## Screening crystals that contain bismuth for a specified elastic constant C11

The aim is to find, among 11 crystals that contain bismuth, one with an elastic constant C11 of 70.15 GPa, within 8.00 GPa. Candidates are calculated one by one with PBEsol in VASP 6.6.1.

Previously calculated volume per atom for each candidate:

| candidate | structure | volume per atom (Å³) |
|---|---|---|
| NiPdBi2 | P-3m1 | 20.517 |
| NbRuBi | half-Heusler | 20.177 |
| NaBiO3 | R3c | 13.348 |
| NaTi2BiO6 | P4/mmm | 11.511 |
| Y2CoAgBi2 | R3m | 23.544 |
| TiCoBi | half-Heusler | 17.544 |
| AgBiTe2 | R-3m | 28.126 |
| VFeBi | half-Heusler | 16.746 |
| AgPd2Bi | Heusler | 17.646 |
| GaBi | wurtzite | 31.639 |
| Ca3Bi2 | P-3m1 | 33.783 |

In earlier results for crystals that contain bismuth, the elastic constant C11 is mostly lower when the volume per atom is larger. This is used to choose the next candidate. Starting with NbRuBi gives an elastic constant C11 of 253.53 GPa. This is too high, so the next candidate has a larger volume per atom: GaBi, with 31.639 Å³. It gives 73.56 GPa. This is the crystal that was looked for, after two runs.